### A target minimum direct gap among crystals with the wurtzite structure

Task: find, among 8 crystals with the wurtzite structure, a crystal whose minimum direct gap is 3.951 eV (tolerance 0.100 eV). Method: RPBE, program: Elk 10.4.9, one candidate per run. Before these calculations, the structures were relaxed with PBE. The mean atomic mass is already known for each candidate and is listed below.

<table>
<tr><th>candidate</th><th>mean atomic mass (u)</th></tr>
<tr><td>MgSe</td><td>51.6</td></tr>
<tr><td>CuCl</td><td>49.5</td></tr>
<tr><td>ZnSe</td><td>72.2</td></tr>
<tr><td>MgTe</td><td>76.0</td></tr>
<tr><td>MgO</td><td>20.2</td></tr>
<tr><td>MgS</td><td>28.2</td></tr>
<tr><td>CdSe</td><td>95.7</td></tr>
<tr><td>SiC</td><td>20.0</td></tr>
</table>

Earlier results for crystals with the wurtzite structure show that those with a higher mean atomic mass mostly have a smaller minimum direct gap. This guides the choice of the next candidate.

We start with CuCl. The result is 0.696 eV. To raise the result, SiC is taken next, with a lower mean atomic mass of 20.0 u. It gives 3.981 eV. This is the crystal that was looked for. The search took two runs.